**Memo: which of the films that contain calcium meets the wanted surface energy**

This memo covers a search through 10 films that contain calcium for a surface energy of 0.70 J/m², with a tolerance of 0.03 J/m². I run PBE calculations in SIESTA 5.4.2 on one candidate at a time.

For each candidate, the mean nearest-neighbour distance is known from earlier calculations:

<table>
<tr><th>candidate</th><th>crystal structure</th><th>film</th><th>mean nearest-neighbour distance (Å)</th></tr>
<tr><td>Ca2N(11-20)</td><td>R-3m</td><td>5.3 Å</td><td>2.253</td></tr>
<tr><td>SrCaPBr(110)</td><td>P4/mmm</td><td>9.2 Å</td><td>2.961</td></tr>
<tr><td>CsRb4Ca2As3(100)</td><td>I4/mmm</td><td>8.2 Å</td><td>3.296</td></tr>
<tr><td>Ca2P(11-20)</td><td>R-3m</td><td>18.7 Å</td><td>2.797</td></tr>
<tr><td>Ca3Au(100)</td><td>Pnma</td><td>7.8 Å</td><td>3.154</td></tr>
<tr><td>CaAlSi(11-20)</td><td>P-6m2</td><td>16.8 Å</td><td>2.704</td></tr>
<tr><td>CaF2(111)</td><td>fluorite</td><td>6.2 Å</td><td>2.365</td></tr>
<tr><td>CaSc2CO2(100)</td><td>I4/mmm</td><td>5.9 Å</td><td>2.164</td></tr>
<tr><td>CaSi(001)</td><td>Cmcm</td><td>9.7 Å</td><td>2.764</td></tr>
<tr><td>CaMg2Bi2(11-20)</td><td>P-3m1</td><td>9.5 Å</td><td>3.003</td></tr>
</table>

Earlier results for films that contain calcium show that those with a larger mean nearest-neighbour distance mostly have a lower surface energy. This relation guides the choice among the candidates.

1. The first calculation, for CaMg2Bi2(11-20), gives a surface energy of 0.56 J/m².
2. Below the target, so next comes Ca2P(11-20), whose mean nearest-neighbour distance is smaller at 2.797 Å. It gives 0.70 J/m².

This crystal meets the criterion, so I stopped after two runs.